Finding a given change in volume per atom among gallium-doped crystals that contain carbon

To find which of 12 gallium-doped crystals that contain carbon comes within 0.090 % of a change in volume per atom of 1.478 %, I ran SevenNet-0 in SevenNet for one candidate at a time.

For each candidate, the distance to the site's neighbours is known from previous calculations:

```json
[
  {"candidate": "Si2PbC3", "crystal structure": "Imm2", "defect": "Ga-doped, cell of 30 atoms", "mean distance to neighbours (Å)": 2.050},
  {"candidate": "HfSiC2", "crystal structure": "R3m", "defect": "Ga-doped, cell of 28 atoms", "mean distance to neighbours (Å)": 2.108},
  {"candidate": "SiGeSn2C4", "crystal structure": "P-4m2", "defect": "Ga-doped, cell of 32 atoms", "mean distance to neighbours (Å)": 2.078},
  {"candidate": "Si3GeSnC3", "crystal structure": "P3m1", "defect": "Ga-doped, cell of 32 atoms", "mean distance to neighbours (Å)": 2.410},
  {"candidate": "CaCdC2O6", "crystal structure": "R-3", "defect": "Ga-doped, cell of 40 atoms", "mean distance to neighbours (Å)": 1.770},
  {"candidate": "Si5GeC4", "crystal structure": "Cm", "defect": "Ga-doped, cell of 30 atoms", "mean distance to neighbours (Å)": 2.004},
  {"candidate": "Ti5Al2C3", "crystal structure": "R-3m", "defect": "Ga-doped, cell of 40 atoms", "mean distance to neighbours (Å)": 2.979},
  {"candidate": "Si4SnC5", "crystal structure": "R3m", "defect": "Ga-doped, cell of 30 atoms", "mean distance to neighbours (Å)": 2.048},
  {"candidate": "Si3SnC4", "crystal structure": "P-43m", "defect": "Ga-doped, cell of 32 atoms", "mean distance to neighbours (Å)": 2.045},
  {"candidate": "Si6GeC", "crystal structure": "R3m", "defect": "Ga-doped, cell of 32 atoms", "mean distance to neighbours (Å)": 2.307},
  {"candidate": "Si14GeC", "crystal structure": "P3m1", "defect": "Ga-doped, cell of 64 atoms", "mean distance to neighbours (Å)": 2.404},
  {"candidate": "SiC", "crystal structure": "Pmm2", "defect": "Ga-doped, +2.4% biaxial strain in the (010) plane, cell of 32 atoms", "mean distance to neighbours (Å)": 2.062}
]
```

For gallium-doped crystals that contain carbon, earlier results show a smaller change in volume per atom mostly in those with a larger distance to the site's neighbours. The search follows this.

The first candidate is Ga-doped HfSiC2, with a change in volume per atom of 1.178 %.

Since the value is too low, the next choice is Ga-doped Si3SnC4, whose distance to the site's neighbours is smaller at 2.045 Å. The result is 1.402 %.

So this crystal is the one that was wanted, and no further candidates need to be checked.